This search looks through 8 crystals of space group Pnma for a Debye temperature of 151 K, within 8 K. I ran PBEsol calculations in the unnamed code for one candidate after another. Earlier calculations provide the volume per atom for all candidates. I list them here.

```
candidate  volume per atom (Å³)
PtSi                      14.89
Cu2HIO                    17.16
Ba2SiO4                   15.62
PdSi                      14.53
AgSbSe                    28.47
BaZrSe3                   26.41
CuPSe                     18.93
NiSi                      11.80
```

To choose among the candidates, I rely on earlier results for crystals of space group Pnma, which show that those with a larger volume per atom mostly have a lower Debye temperature.

Starting candidate: PtSi, result 339 K. To bring the value down, I picked BaZrSe3, with a larger volume per atom (26.41 Å³), and got 242 K. The result is above the target. Next came AgSbSe, with a larger volume per atom of 28.47 Å³, which gave 152 K. This is the crystal the search was meant to find, and no further candidates need checking.